For Zn2CdO3 (R3), the share of Zn replaced by Mg giving an effective electron mass of 0.183 mₑ, within 0.008 mₑ, was sought. The runs used r2SCAN in VASP 6.6.1. Runs were available for 0, 25, 50, 75 and 100 %, and only for these.

At 100 %, the starting point, the result was 0.299 mₑ. With the first run at the end of the range and its value too high, only one direction was left to search. The run at 50 % followed and returned 0.241 mₑ. The direction was right but the target was not yet reached, so a run at 25 % followed, giving 0.186 mₑ. This lay close enough to 0.183 mₑ, and the search was ended after three runs.